**Searching crystals that contain iron for a wanted longitudinal speed of sound**

I want to find which of 11 crystals that contain iron has a longitudinal speed of sound of 4.34 km/s, within 0.05 km/s. I calculate the longitudinal speed of sound one candidate at a time with EAM in LAMMPS.

Below is the mean nearest-neighbour distance of each candidate, taken from earlier calculations.

| candidate | structure | mean nearest-neighbour distance (Å) |
|---|---|---|
| FeCo2Ni4Pt | P-4m2 | 2.50 |
| Fe7Cu | Fm-3m | 2.57 |
| Fe3Ni2Pt | Cmmm | 2.50 |
| FeAu3 | C2/m | 2.75 |
| Fe12PdPt3 | I4/mmm | 2.57 |
| Fe14CoPd | Pm-3m | 2.47 |
| Fe3Co3Ni3PdPt2 | Pm | 2.50 |
| FeCo4 | I4/mmm | 2.51 |
| Fe9CoPdPt | Pm | 2.46 |
| Zr2FeAu3 | R-3m | 2.82 |
| Fe3Co4Ni5 | Pmm2 | 2.51 |

Earlier results for crystals that contain iron show that those with a larger mean nearest-neighbour distance mostly have a lower longitudinal speed of sound. I use this to guide the choice.

1. I start with Fe9CoPdPt, which gives 5.46 km/s.
2. To bring the value down I go to a larger mean nearest-neighbour distance: FeAu3 at 2.75 Å gives 3.66 km/s.
3. That is too low, so I take a crystal with a smaller mean nearest-neighbour distance: Fe7Cu, with 2.57 Å. It gives 4.34 km/s.

This is the crystal I was looking for.